Which of the 14 crystals of space group Fmm2 has a mean nearest-neighbour distance of 2.4617 Å, to within 0.0200 Å? The mean nearest-neighbour distance is calculated for one candidate at a time with SevenNet-l3i5 in SevenNet.

Below, the candidates are listed together with their mean atomic mass, which is known beforehand.

```
candidate       mean atomic mass (u)
GaIn3Sb2P2                     89.96
BaAg2GeSe2S2                   80.97
TiVMn2B2                       38.38
ZnAu2GeSe2S2                   94.25
VWMoSi6                        55.47
FeCu2SnS4                      53.74
Al2GaIn5P8                     59.10
Li2In2Sn2Sb3As                 92.11
Al3Cu2Rh                       51.82
Cs2Au2I5Br                    137.42
K2WBr3Cl3                      67.57
TaWMo                         153.58
Al2GaInSb2As2                  78.98
Si3CO8                         18.69
```

The choice of candidate is guided by earlier results for crystals of space group Fmm2: in these, the mean atomic mass and mean nearest-neighbour distance mostly rise together, so a higher mean atomic mass points to a larger mean nearest-neighbour distance.

1. For the first candidate, Al2GaInSb2As2, the result is 2.5824 Å.
2. As the value exceeds the target, a crystal with a lower mean atomic mass is chosen next. This is K2WBr3Cl3, at 67.57 u, and the result is 2.7051 Å.
3. This goes against expectation: K2WBr3Cl3 brings the value further from the target, so factors other than the mean atomic mass play a part. The search proceeds. As the value exceeds the target, a crystal with a lower mean atomic mass is chosen next. This is TiVMn2B2, at 38.38 u, and the result is 2.2252 Å.
4. A straight line through the last two results puts the target at a mean atomic mass of about 52.77 u. Of the remaining candidates, Al3Cu2Rh comes closest (51.82 u), and it gives 2.4760 Å.

The value is close enough to 2.4617 Å, so this is the crystal required.